**Adjusting share of P replaced by As to reach a target mean nearest-neighbour distance in AlP (zinc blende)**

We want the share of P replaced by As at which AlP (zinc blende) has a mean nearest-neighbour distance of 2.4133 Å, with a tolerance of 0.0040 Å. Each run is an r2SCAN calculation in VASP. The available settings are 0, 25, 50, 75 and 100 %. Values between them cannot be run.

Run 1 is at 100 % and gives 2.4578 Å. The result of the first run, made at the edge of the range of settings, was above the target. This leaves settings on one side only. Of these, 75 % is run next, with the result 2.4145 Å. This is within the tolerance, so the search ends.